The objective is to find, among 11 crystals that contain antimony, a crystal whose shear modulus is 40.85 GPa within 2.00 GPa. Each candidate is calculated separately with PET-MAD-S 1.6 in UPET 0.3.1. The following table summarises the mean nearest-neighbour distance of the candidates, taken from earlier calculations.

```
candidate	structure	mean nearest-neighbour distance (Å)
Al5GaSb2As4	Pmm2	2.4954
GaPb2SbO6	P4/mmm	2.1084
Al12SbAs9P2	Pm	2.4381
AlIn3SbAs3	Pmm2	2.5766
Al5GaSb4As2	Pm	2.5404
AlGa2InSb3As	Pm	2.6029
Al2GaAuSb4	Cm	2.6639
AlB3Sb2P2	Amm2	2.1274
GaIn3SbP3	Pmm2	2.5129
InB3Sb4	Pm	2.3434
Al2GaInSbAs3	P1	2.5073
```

Within crystals that contain antimony, earlier results show a lower shear modulus for most of those with a larger mean nearest-neighbour distance. This serves as a guide in choosing among the candidates. Starting with GaPb2SbO6, the calculation yields a shear modulus of 92.25 GPa. To lower the result, the next crystal has a larger mean nearest-neighbour distance: Al5GaSb4As2, at 2.5404 Å. Its calculation gives 31.80 GPa. A linear estimate from the last two results places the target near a mean nearest-neighbour distance of 2.4757 Å. The closest remaining candidate is Al5GaSb2As4, at 2.4954 Å. Its result is 35.17 GPa. Drawing a straight line through the two most recent results gives a mean nearest-neighbour distance of roughly 2.4196 Å. Among those left, Al12SbAs9P2 (2.4381 Å) is nearest and yields 39.79 GPa. The crystal sought has thus been found after four runs.